At which biaxial strain in the (0001) plane does the band gap of Zn2CdHgS4 (P3m1) reach 0.66 eV, within 0.01 eV? We answer this with PBE calculations in GPAW 26.7.0. We can only run the calculation at the following settings: -3, -2, -1 and 0 %.

We begin with 0 %, which gives 0.71 eV.

With the first run at one end of the range giving too high a value, the search can only continue toward the other end. The next step is -2 %, which yields 0.66 eV.

This matches the target of 0.66 eV within the tolerance, so the search stops after two runs.